Searching crystals of space group Pm for a wanted minimum direct gap

This entry searches 13 crystals of space group Pm for one with a minimum direct gap of 0.849 eV, allowing 0.060 eV. I calculate candidates in turn with vdW-DF-C09, using SIESTA. The following table shows the mean nearest-neighbour distance of the candidates, as obtained in earlier calculations.

```
candidate  mean nearest-neighbour distance (Å)
TaSbO5                                   1.939
Sn4Se3S                                  2.761
ScNbP2Br2                                2.517
Ta3VO10                                  1.854
Ge5SnN8                                  1.875
TaNb2VO10                                1.833
TaNb2PO10                                1.778
HfGe5N8                                  1.869
BaSrTi2O6                                2.084
SiGe5N8                                  1.822
MoTeSe                                   2.615
Ta3VS10                                  2.229
ScNbP2I2                                 2.591
```

Earlier results for crystals of space group Pm show that those with a larger mean nearest-neighbour distance mostly have a smaller minimum direct gap. This guides the choice of the next candidate. I start with ScNbP2I2, which gives 0.753 eV. The result is below the target. I turn to a crystal with a smaller mean nearest-neighbour distance, ScNbP2Br2 (2.517 Å), which gives 0.828 eV. This is the crystal that was looked for, so the search ends here.